This search finds the share of Cd replaced by Zn for which NaLaCd4P4 (P2/m) reaches a maximum zone-centre vibration frequency of 316.14 cm⁻¹, with a tolerance of 1.00 cm⁻¹. Runs use PET-MAD-S 1.6 in UPET 0.3.1. Permitted settings for the runs are 25, 50, 75 and 100 %. Intermediate values are not available.

The first run, at 75 %, gives 334.04 cm⁻¹. This is too high, and one run does not show which direction lowers it. A second run at 100 % gives 339.67 cm⁻¹.

Reversing direction to 50 % gives 332.99 cm⁻¹. Not far enough yet. A run further on, at 25 %, gives 316.82 cm⁻¹. That meets the target within the tolerance. The search stops here after four runs.

The following table summarizes each run in the sequence in which it was carried out.

| share replaced (%) | max. vibration at Γ (cm⁻¹) |
|---|---|
| 75 | 334.04 |
| 100 | 339.67 |
| 50 | 332.99 |
| 25 | 316.82 |